# Searching over the pressure for a wanted lattice parameter a of ZrH (P4_2/mmc)

We vary the pressure for ZrH (P4_2/mmc). The goal is a lattice parameter a of 3.132 Å, within 0.005 Å. The calculations use r2SCAN in VASP. Only a fixed set of settings is available. These are 0, 3, 6 and 12 GPa.

We begin with 0 GPa. This gives 3.243 Å. The last result was too high. The next step follows from the fact that pressure usually shortens the lattice parameters. We therefore try 6 GPa. The run gives 3.184 Å.

The last two runs give a linear estimate of about 11.3 GPa. The nearest available setting is 12 GPa. There we get 3.133 Å. The result agrees with 3.132 Å within the tolerance. The search ends after three runs.